Search among crystals of space group P-3m1 that contain oxygen for a wanted volume per atom

One candidate at a time, the volume per atom is calculated with LAK in VASP 6.6.1 until one of 12 crystals of space group P-3m1 that contain oxygen gives 11.23 Å³ within 0.30 Å³. Candidates with their known mean atomic mass:

```json
[
  {"candidate": "Ce2HfO6", "mean atomic mass (u)": 62},
  {"candidate": "ScAl2GaO6", "mean atomic mass (u)": 26},
  {"candidate": "Cd3SeO2", "mean atomic mass (u)": 75},
  {"candidate": "Sc2O3", "mean atomic mass (u)": 28},
  {"candidate": "ScAl2InO6", "mean atomic mass (u)": 31},
  {"candidate": "K3NaS2O8", "mean atomic mass (u)": 24},
  {"candidate": "K3NaTe2O8", "mean atomic mass (u)": 37},
  {"candidate": "Ca3SeO2", "mean atomic mass (u)": 39},
  {"candidate": "Li2ScRhO4", "mean atomic mass (u)": 28},
  {"candidate": "La2O3", "mean atomic mass (u)": 65},
  {"candidate": "Sr3SeO2", "mean atomic mass (u)": 62},
  {"candidate": "Y2SeO2", "mean atomic mass (u)": 58}
]
```

Among crystals of space group P-3m1 that contain oxygen, those with a higher mean atomic mass have mostly had a larger volume per atom in earlier results. The choice follows this trend.

For Ca3SeO2, calculated first, the result is 17.69 Å³.

The result is too high. The next candidate is ScAl2GaO6, with a lower mean atomic mass of 26 u. It gives 10.11 Å³.

A higher mean atomic mass should raise the result. Candidate Sc2O3 (28 u) gives 11.36 Å³.

This crystal is the one sought. Search complete.